## Determination of the pressure at which Ta4NbVN6 (P-6) attains a specified lattice parameter c

This record addresses the following question: at which pressure does the lattice parameter c of Ta4NbVN6 (P-6) reach 5.669 Å, within 0.002 Å? The answer is determined by calculations with PBEsol in VASP. Results exist for the settings 0, 2.5, 5 and 7.5 GPa only. Intermediate settings were not computed.

A first calculation at 0 GPa gives 5.709 Å. As pressure usually shortens the lattice parameters, and the value obtained so far was too high, the search continued with 5 GPa. The result was 5.683 Å. A linear estimate from the last two results places the target near 7.7 GPa. The closest setting, 7.5 GPa, gives 5.670 Å. As the result falls within the tolerance, the search is complete.

A complete list of the runs described above follows, arranged in the order of execution.

| pressure (GPa) | c (Å) |
|---|---|
| 0 | 5.709 |
| 5 | 5.683 |
| 7.5 | 5.670 |